A target density among crystals that contain arsenic

Among 12 crystals that contain arsenic, the aim is to find one with a density of 4.903 g/cm³, within 0.100 g/cm³, by calculating the density with PET-OMat-S in UPET 0.3.1 for one candidate after another. The following table gives the known mean atomic mass of each candidate.

```json
[
  {"candidate": "Ga4AsP3", "structure": "Cm", "mean atomic mass (u)": 55.84},
  {"candidate": "AlGa3As2P2", "structure": "R3m", "mean atomic mass (u)": 55.99},
  {"candidate": "Hf4As4C", "structure": "I4/mmm", "mean atomic mass (u)": 113.96},
  {"candidate": "Al5Sb4As", "structure": "R3m", "mean atomic mass (u)": 69.69},
  {"candidate": "LiMnAsO4", "structure": "Pnma", "mean atomic mass (u)": 28.69},
  {"candidate": "AlIn3BiAs3", "structure": "Amm2", "mean atomic mass (u)": 100.65},
  {"candidate": "K4CdAs2", "structure": "R-3m", "mean atomic mass (u)": 59.81},
  {"candidate": "Al4AsP2N", "structure": "R3m", "mean atomic mass (u)": 32.35},
  {"candidate": "B2AsN", "structure": "P-4m2", "mean atomic mass (u)": 27.64},
  {"candidate": "ZnGeAsP", "structure": "I2_12_12_1", "mean atomic mass (u)": 60.98},
  {"candidate": "AlGa3In4As8", "structure": "I-4m2", "mean atomic mass (u)": 80.93},
  {"candidate": "Al2Ga5In3As10", "structure": "Pm", "mean atomic mass (u)": 74.81}
]
```

For crystals that contain arsenic, earlier results indicate that the density is mostly higher where the mean atomic mass is higher. The search uses this as a guide.

First comes LiMnAsO4, with a density of 3.939 g/cm³. The value falls short, so the choice falls on a higher mean atomic mass: Ga4AsP3 (55.84 u) yields 4.298 g/cm³. Taking a straight line through the last two results, a mean atomic mass of about 101.59 u should meet the target. This makes AlIn3BiAs3, at 100.65 u, the next choice, and it gives 5.497 g/cm³. A straight line through the last two results puts the target at a mean atomic mass of about 78.45 u. Of those left, AlGa3In4As8 comes nearest (80.93 u), and it gives 5.051 g/cm³. On a straight line through the two latest results, the target lies near a mean atomic mass of 74.39 u. Among the remaining candidates, Al2Ga5In3As10 (74.81 u) is closest and yields 4.885 g/cm³. The crystal thus meets the target within the tolerance, and the search ended.